This entry determines the biaxial strain in the (111) plane at which BP (zinc blende) attains an isotopically pure lattice thermal conductivity at 300 K of 618.2 W/(m K), within a tolerance of 20.0 W/(m K). The calculations use PBEsol and were run in GPAW. The available settings are restricted to -4.5, -3, -1.5 and 0 %, and no intermediate values can be computed.

At 0 %, the starting point, the result is 577.1 W/(m K).

The next run uses -1.5 % and gives 668.0 W/(m K). It was chosen because the first run, at a setting at one end of the range, had given a value that was too low, which left only settings on one side. The search ends without a setting that satisfies the tolerance. The closest result, 577.1 W/(m K), belongs to 0 %. The target of 618.2 W/(m K) lies between the results for -1.5 % and 0 %, and a straight line between them meets it at about -0.7 %.